The target is an effective hole mass of 1.4 mₑ, within 0.1 mₑ. There are 13 crystals of four elements to choose from. Candidates are calculated one by one, using mBJ in VASP 6.6.1. A separate method was used for the structures. They were relaxed with LDA first. We start from known values. Earlier calculations give the band gap of all candidates, listed here.

| candidate | structure | band gap (eV) |
|---|---|---|
| Li2TaSbO6 | R3 | 4.5 |
| SiGeSn2O8 | C2/m | 3.4 |
| SrCaPb2O6 | I-42m | 0.8 |
| Sc3Al2InN6 | C2/m | 2.2 |
| ScAlInN3 | P3m1 | 2.7 |
| CaCdSi2O6 | C2/c | 5.9 |
| ZrSnPb2O6 | P4mm | 3.5 |
| ZrSnPb2O6 | R3m | 4.0 |
| Ca2TaAlO6 | P4/mmm | 3.0 |
| Al5SbAs2P2 | I-4m2 | 1.5 |
| Hf3GeSn4N8 | Pm | 1.7 |
| ZrTiGe2O6 | I4mm | 2.3 |
| SnPbTeS | R3m | 0.8 |

Earlier results cover crystals of four elements. In them, the effective hole mass is mostly larger where the band gap is larger. This helps decide which candidate to try.

The first calculation is for SiGeSn2O8. It gives an effective hole mass of 1.7 mₑ.

This lies above the target. A smaller band gap should help. ScAlInN3 is taken next, with a band gap of 2.7 eV. The result is 0.8 mₑ.

Draw a straight line through the last two results. It reaches the target near a band gap of 3.2 eV. The closest remaining candidate is Ca2TaAlO6, with 3.0 eV. Its result is 1.4 mₑ.

This crystal meets the target of 1.4 mₑ. The search is complete.